The question was at which biaxial strain in the (0001) plane the volume per atom of SiO2 (P6_222) reached 13.698 Å³, within 0.030 Å³. We answered it with PET-OMAD-S calculations in UPET 0.3.1. Runs were possible only at -2.4, -1.2, 0, +1.2 and +2.4 %.

A first run at 0 % came out at 13.856 Å³. The current value was too high. The next step followed from the fact that stretching a crystal usually gives it more volume. We chose −1.2 %. It gave 13.716 Å³. The target was 13.698 Å³, and this result fell within the tolerance. The search ended.